The aim is to find the biaxial strain in the plane normal to [001] that gives HgSe (zinc blende) a shortest interatomic distance of 2.724 Å, within 0.001 Å. This is worked out with a series of calculations using PBE in the unnamed plane-wave code. Results can be obtained for -3, -1.5, -1, -0.5, 0, +0.5, +1, +1.5, +2, +2.5 and +3 % and nothing in between.

A first calculation at 0 % yields 2.711 Å. The value so far is too low. Since stretching a crystal usually moves its atoms apart, the next setting to try is +1.5 %, which gives 2.718 Å. A straight line through the last two runs reaches the target at about +2.79 %. The nearest available setting is +3 %, which gives 2.727 Å. The last two runs, joined by a straight line, reach the target at roughly +2.50 %. So the next run is at +2.5 %, the nearest setting available, giving 2.724 Å. With this result inside the tolerance, the search is complete after four runs.